We need the biaxial strain in the (100) plane that brings the density of HfTa2Nb3C6 (Cm) to 11.26 g/cm³, within 0.04 g/cm³. Runs are made with PBEsol in VASP. Results can be obtained only for -3, -1.5, 0, +1.5 and +3 %.

The first run is at +3 %. It gives 10.63 g/cm³.

The last result was too low. The next step follows because stretching a crystal usually lowers its density. It is +1.5 %, which gives 10.83 g/cm³.

By a straight line through the last two results, the target lies at about -1.7 %. Closest setting: -1.5 %. It gives 11.26 g/cm³.

The result is close enough to 11.26 g/cm³. The search ends here, after three runs.